Which biaxial strain in the (001) plane brings the strain normal to the plane of AlGaInP3 (Imm2) to -1.1 %, give or take 0.2 %? Runs with GFN1-xTB in tblite settle it. The available runs cover -2, -1, +1 and +2 % and nothing in between.

Starting from -2 %, the calculation gives 2.2 %. So far the result is too high, and a crystal that is stretched in a plane usually gets thinner across it. That points the search toward +1 %, where the value becomes -1.2 %. This lies close enough to the target to end the search. To hit -1.1 % exactly, interpolation between the runs suggests a setting of about +0.91 %.